Using PET-OMAD-S in UPET, we look for the strain along [001] under uniaxial stress that brings the transverse strain of Sn (diamond) to -0.313 %, allowing a tolerance of 0.060 %. It should be kept in mind that the calculations were restricted to -1.6, -0.8, +0.8 and +1.6 %.

A first calculation at -1.6 % gives a value of 0.578 %.

The current value is too high, and the physics offers a clear guide here: a crystal that is stretched in one direction usually shrinks across it. Following this, the search turns to +0.8 %, where the value is -0.288 %. With the result now inside the tolerance, the search ends. It required two runs in all.